Calculations with PBEsol in VASP determine the strain along [010] under uniaxial stress that brings the transverse strain of TiNbSi2Ge2 (F222) to 0.207 % within 0.020 %. Calculations can be run at -2, -1, +1 and +2 % and at no other settings.

Starting at +1 %, the result is -0.093 %. It is known that a crystal that is stretched in one direction usually shrinks across it. With the value too low, this favours -1 %, which gives 0.096 %. A straight line through the last two results points to about -2.2 %. The nearest setting, -2 %, gives 0.198 %. The search is complete after three runs, as this result lies within tolerance.